The question for HfTi7Si8 (Cm) is which strain along [010] under uniaxial stress gives a mean nearest-neighbour distance of 2.4926 Å within 0.0009 Å. Runs with PET-OMat-S in UPET 0.3.1 settle it. The setting can take the values -2.4, -1.6, -0.8 and 0 %, and runs at intermediate settings are not possible.

The search begins at 0 %, which gives 2.4948 Å. The value so far is too high. Since stretching a crystal usually moves its atoms apart, the next run moves to -0.8 %. It gives 2.4902 Å. Neither -0.8 % nor 0 % meets the tolerance, although the target of 2.4926 Å lies between their results and the two settings are neighbours. The closest result is 2.4948 Å, from 0 %. Drawing a straight line between both results gives about -0.38 % for the target.